We seek a crystal among 12 crystals that contain phosphorus with a mean nearest-neighbour distance of 1.9896 Å, within 0.0400 Å. The mean nearest-neighbour distance is computed for one candidate at a time. The calculations use r2SCAN+D4 in the unnamed plane-wave code. Below, each candidate appears with its known mean atomic mass.

| candidate | structure | mean atomic mass (u) |
|---|---|---|
| Al2GaAs2P | P3m1 | 50.8 |
| AlIn2AsP2 | P3m1 | 65.6 |
| SiBPN4 | R3 | 18.0 |
| Ba2Sr2P2O | I4/mmm | 75.4 |
| Cd2PCl | R3m | 72.8 |
| In6AsPN4 | P3m1 | 70.9 |
| B2PN | Amm2 | 16.7 |
| Li4PH | I4_1/a | 10.0 |
| Ga2PN | Pmn2_1 | 46.1 |
| AlB2P3 | P-6m2 | 23.6 |
| Ga2AsP | P3m1 | 61.3 |
| GaP | wurtzite | 50.3 |

For crystals that contain phosphorus, mean atomic masses and mean nearest-neighbour distances mostly rise together in earlier results. So a higher mean atomic mass points to a larger mean nearest-neighbour distance. The choice follows this rule. The search begins with GaP. It gives 2.3488 Å. The result lies above the target. So we move to a lower mean atomic mass. SiBPN4, with 18.0 u, gives 1.4918 Å. This is too low. So a crystal with a higher mean atomic mass comes next. That is Ga2PN, with a mean atomic mass of 46.1 u. It gives 2.0513 Å. The value is too high. We choose AlB2P3, whose mean atomic mass is lower, at 23.6 u. It returns 2.0115 Å. This crystal meets the target of 1.9896 Å. The search stops here.